### Screening crystals that contain tantalum for a chosen density

I go through 9 crystals that contain tantalum one by one, calculating the density with r2SCAN in VASP, until one is within 0.20 g/cm³ of 8.68 g/cm³. I already have the mean atomic mass for each of them:

| candidate | structure | mean atomic mass (u) |
|---|---|---|
| TiTaNbRu9 | P4mm | 103 |
| Ti2TaVSi4 | Pmmm | 55 |
| MgTa2O6 | C2/m | 54 |
| HfTaSi | P3_212 | 129 |
| RbTa2O5 | Cmmm | 66 |
| Zr2TiTa5Si4 | Cmm2 | 104 |
| Ta6PtRh | P4/mmm | 173 |
| LaTaO4 | P-4m2 | 64 |
| TaFeO4 | Cmmm | 50 |

My choice follows earlier results for crystals that contain tantalum, in which a higher mean atomic mass mostly came with a higher density.

I start with Zr2TiTa5Si4: 10.35 g/cm³.

Too high, so next a crystal with a lower mean atomic mass: RbTa2O5, at 66 u. It gives 8.60 g/cm³.

This crystal meets the target of 8.68 g/cm³, and the search is over.